A band gap of 5.005 eV, within 0.200 eV, is the target. The 9 candidates are crystals of three elements, and each is calculated individually with HSE06+D3 in VASP 6.6.1.

The table below lists the mean nearest-neighbour distance for each candidate. The values come from earlier calculations.

| candidate | structure | mean nearest-neighbour distance (Å) |
|---|---|---|
| HgH6C2 | P2_1/c | 1.204 |
| HfW2O8 | P-3m1 | 1.790 |
| In2TeSe | P3m1 | 2.739 |
| Al5In3Se8 | Cm | 2.461 |
| SiTeS | Ima2 | 2.259 |
| Sb2Te2Se | P-1 | 2.906 |
| ZrSeS | P2/m | 2.598 |
| InBiSe3 | R3m | 2.776 |
| InBiS3 | R3m | 2.649 |

Earlier results for crystals of three elements show that those with a larger mean nearest-neighbour distance mostly have a smaller band gap. This guides the choice of candidates.

The first candidate is ZrSeS. Its band gap comes out as 1.151 eV.

Being below the target, this calls for a candidate with a smaller mean nearest-neighbour distance. HgH6C2, at 1.204 Å, gives 5.339 eV.

Since the result lies above the target, a crystal with a larger mean nearest-neighbour distance is taken next: SiTeS, at 2.259 Å, which gives 2.110 eV.

Since the result is too low, HfW2O8 is chosen next for its smaller mean nearest-neighbour distance of 1.790 Å. It yields 5.256 eV.

The search closes here without a result. The rule that guided it, applied to the values obtained, calls for a mean nearest-neighbour distance from 1.790 Å to 2.259 Å. No untried candidate lies in that range. Of the crystals computed, HfW2O8 came closest, with 5.256 eV.